Using GPAW with PBEsol, we calculate the band gap of 13 crystals that contain potassium, one at a time, looking for a value of 2.920 eV within 0.200 eV. Earlier calculations give the formation energy of each candidate, as listed in the table below.

```
candidate    structure  formation energy (eV/atom)
KYF4              R-3m                     -3.7228
K3Cu3Sb2          R-3m                     -0.1908
K2PtBr4         P4/mmm                     -1.2432
KNaBr2           P-3m1                     -1.7432
Rb2KAsCl3F3       Fmm2                     -2.0069
K4AgAuSb2         C2/m                     -0.4338
K4ZnP2            R-3m                     -0.3823
KH2Br3O             Pc                     -1.0812
K3NaAl2In2       P-4m2                      0.1004
K4PbI6            Pbam                     -1.4045
KNa2P          Heusler                     -0.2817
K6TeC            P-6m2                      0.2975
KLaSnBiO6        F-43m                     -1.8294
```

For crystals that contain potassium, previous calculations suggest that as the formation energy rises, the band gap tends to fall. We choose the next candidate on that basis. The search begins with KYF4, for which the result is 7.234 eV. The result is above the target, so we move to a crystal with a higher formation energy. We choose K4PbI6 (-1.4045 eV/atom), which gives 3.020 eV. That is within the tolerance, so the search ends here after two runs.